Let us find, among 9 crystals of space group P4/mmm, one whose density is 3.15 g/cm³ within 0.30 g/cm³. We calculate the candidates one by one with PBE in the unnamed plane-wave code.

We already know the mean atomic mass of every candidate, as listed below.

| candidate | mean atomic mass (u) |
|---|---|
| Si3Br | 41.0 |
| Ge3Sn2 | 91.1 |
| Mg5SiN2 | 22.2 |
| ZrTaS3 | 73.7 |
| MoP | 63.5 |
| HgTe | 164.1 |
| GeI | 99.8 |
| ScTa3F | 121.4 |
| Mg3IrSn2 | 83.8 |

Earlier results for crystals of space group P4/mmm show that those with a higher mean atomic mass mostly have a higher density. We use this to guide the choice.

The first candidate is ZrTaS3. Its density comes out as 5.82 g/cm³.

Since the result exceeds the target, the next candidate has a lower mean atomic mass. This is Si3Br (41.0 u), which gives 3.74 g/cm³.

A straight line through the last two results puts the target at a mean atomic mass of about 31.7 u. Of the remaining candidates, Mg5SiN2 comes nearest (22.2 u), and it gives 1.74 g/cm³.

The search ends without finding a suitable crystal. By our rule and the values computed so far, the mean atomic mass should lie between 22.2 u and 41.0 u, yet none of the remaining candidates falls there. The closest result was for Si3Br, which gave 3.74 g/cm³.